**Search over share of Al replaced by In for a target net spin moment per atom in AlFeCo2 (Heusler)**

This section describes a search for the share of Al replaced by In that brings the net spin moment per atom of AlFeCo2 (Heusler) to 1.268 μB, within a tolerance of 0.006 μB. All runs used r2SCAN+rVV10 in the unnamed code. Only the settings 0, 33.3, 66.7 and 100 % are accessible in these calculations.

The search begins at 33.3 %, with a result of 1.286 μB.

The value is above the target. Since one run alone cannot tell us which way to go, we tried 100 % next and obtained 1.373 μB.

The last step took the value further from the target. Going the other way, to 0 %, gives 1.256 μB.

No available setting meets the tolerance. The results for 0 % and 33.3 %, which are neighbours, bracket the target of 1.268 μB, and of the two, 0 % comes closest with 1.256 μB. Linear interpolation puts the target at about 13 %.